We now ask at which strain along [001] under uniaxial stress the transverse strain of TaNb3O8 (Cmmm) reaches −0.17 %, to within 0.03 %, and we answer this with calculations using SevenNet-0 in SevenNet. In answering this, we are restricted to the settings at which a run can be made, namely -1, -0.5, +0.5 and +1 %.

Our first run is made at −1 % and returns 0.32 %. So far the result is too high. Physics tells us that a crystal that is stretched in one direction usually shrinks across it, and following that hint we move to +0.5 %, where the value comes out at −0.16 %. The run at +0.5 % gives −0.16 %, which meets the target, so we stop here after two runs.